Task: among 9 crystals that contain silver, find one with a band gap of 0.58 eV, within 0.07 eV. Method: r2SCAN+D4. Program: the unnamed code. One candidate per run. These calculations start from structures relaxed with another method, r2SCAN.

The table gives the known mean atomic mass of each candidate.

```
candidate	mean atomic mass (u)
Ba2CuAgO3 (Cm)	70.58
AlGaAg2S4 (I-4)	55.09
CuAg2Se3C3N3 (Cm)	49.52
AlAgO2 (R-3m)	41.71
CuAg2SeC3S2N3 (Cm)	41.70
AlAg8 (I4/mmm)	98.88
ZnGaAgSe3 (Cm)	79.98
CuAg2C3S3N3 (Cm)	37.79
Ba2Ag2O3 (C2/m)	76.91
```

Earlier results for crystals that contain silver show a trend. Those with a higher mean atomic mass mostly have a smaller band gap. This guides the choice of candidates. Start with CuAg2Se3C3N3. The run gives 2.03 eV. Too high. So the next candidate has a higher mean atomic mass. This is ZnGaAgSe3, at 79.98 u. Result: 0.54 eV. It meets the target of 0.58 eV within the tolerance. The search stops after two runs.